The runs below search 9 films that contain lithium for one with a surface energy of 1.147 J/m², within 0.040 J/m². Candidates are taken in turn, and each is calculated with SevenNet-l3i5 in SevenNet. For each candidate, the mean nearest-neighbour distance is already available from earlier calculations and is collected in the table that follows.

```
candidate        crystal structure    film  mean nearest-neighbour distance (Å)
NaLiGa2Te4(100)                I-4  16.9 Å                               2.6954
NaLiAl2O4(010)                C2/m   5.7 Å                               1.8755
LiFeAs(100)                 P4/nmm   5.7 Å                               2.4698
LiTaO3(11-20)                  R3c  10.4 Å                               1.9120
LiGaAg2(110)               Heusler   6.8 Å                               2.7175
LiPd2Bi(110)               Heusler   4.6 Å                               2.6797
LiTiO2(001)               I4_1/amd   4.2 Å                               2.0116
LiInSi2O6(001)                C2/c   5.1 Å                               1.6990
Li3PSe2S2(100)             P-42_1m   6.2 Å                               2.2429
```

In earlier results for films that contain lithium, a lower surface energy mostly appears together with a larger mean nearest-neighbour distance, and the search used this relation to decide which candidates to calculate. Calculating LiTiO2(001) first yields a surface energy of 0.822 J/m². The result is too low. A crystal with a smaller mean nearest-neighbour distance is chosen next, namely LiInSi2O6(001), with 1.6990 Å, and the calculation gives 1.167 J/m². That result matches the target of 1.147 J/m², so this crystal is the one that was sought.